## Which of the films that contain tungsten meets a target surface energy

Which of 10 films that contain tungsten has a surface energy of 3.440 J/m², within 0.050 J/m²? The surface energy is calculated with PBEsol in Quantum ESPRESSO, one candidate at a time. Earlier calculations provide these mean nearest-neighbour distances for the candidates:

| candidate | crystal structure | film | mean nearest-neighbour distance (Å) |
|---|---|---|---|
| W2Mo3(100) | C2/m | 12.8 Å | 2.6130 |
| ReW2(001) | Fmmm | 6.6 Å | 2.6392 |
| WP(100) | Pnma | 8.5 Å | 2.4323 |
| AlCoCuW(110) | P4mm | 7.9 Å | 2.4406 |
| Ta3WN4(100) | Imm2 | 4.4 Å | 2.0899 |
| W2MoSi6(100) | Fmmm | 4.5 Å | 2.5293 |
| WMoC(100) | Pca2_1 | 6.0 Å | 2.0615 |
| HfWO4(010) | Pmmm | 17.1 Å | 1.9911 |
| WSiC2(11-20) | P3m1 | 7.7 Å | 1.8877 |
| W2MoN3(11-20) | P-6m2 | 5.7 Å | 2.0778 |

Among films that contain tungsten, earlier results link a larger mean nearest-neighbour distance to a higher surface energy in most cases. The search uses this.

For WSiC2(11-20), the first candidate, the surface energy comes out as 2.255 J/m².

Below the target. Next is WP(100), whose mean nearest-neighbour distance is larger at 2.4323 Å, giving 2.516 J/m².

Too low, so the search moves to a larger mean nearest-neighbour distance and takes ReW2(001) (2.6392 Å), which yields 3.651 J/m².

The last two results, joined by a straight line, place the target at a mean nearest-neighbour distance of about 2.6007 Å. W2Mo3(100), at 2.6130 Å, is nearest and gives 3.416 J/m².

This crystal is the one sought, and the search ends.